At which strain along [100] under uniaxial stress does the volume per atom of ZrHfTaNbO8 (Cmm2) come to 12.37 Å³? The answer is found by calculations with r2SCAN in VASP. A deviation of up to 0.01 Å³ is accepted. The available settings are limited to 0, +1, +2 and +3 %.

The first run is at 0 %. It gives 12.29 Å³.

The value so far is too low. Since stretching a crystal usually gives it more volume, the next setting is taken from the side this points to. That setting is +1 %. It gives 12.37 Å³.

The result matches the target of 12.37 Å³ within the tolerance. No further runs are needed.